## A screen of crystals of space group Cmmm by entropy at 298 K

Which of 9 crystals of space group Cmmm had an entropy at 298 K of 25.87 J/(K·mol of atoms), within 0.70 J/(K·mol of atoms)? The entropy at 298 K was calculated for one candidate at a time with PBEsol in Quantum ESPRESSO. The mean nearest-neighbour distance of the candidates had been calculated before, and the values appear in the table below.

| candidate | mean nearest-neighbour distance (Å) |
|---|---|
| TaAl | 2.80 |
| NbAl | 2.80 |
| WMo | 2.72 |
| Si2SnPbO8 | 1.85 |
| Si3SnO8 | 1.81 |
| Si3GeO8 | 1.78 |
| Si2GeSnO8 | 1.82 |
| VMo | 2.60 |
| VAl | 2.63 |

Previous calculations on crystals of space group Cmmm had shown a tendency for the entropy at 298 K to be higher when the mean nearest-neighbour distance was larger. That tendency guided which candidate came next.

The first candidate was WMo, with an entropy at 298 K of 30.60 J/(K·mol of atoms).

Since the value was above the target, VMo was tried next, with a smaller mean nearest-neighbour distance of 2.60 Å. The result was 26.34 J/(K·mol of atoms).

The match was close enough to 25.87 J/(K·mol of atoms), and the search among the crystals ended with this one.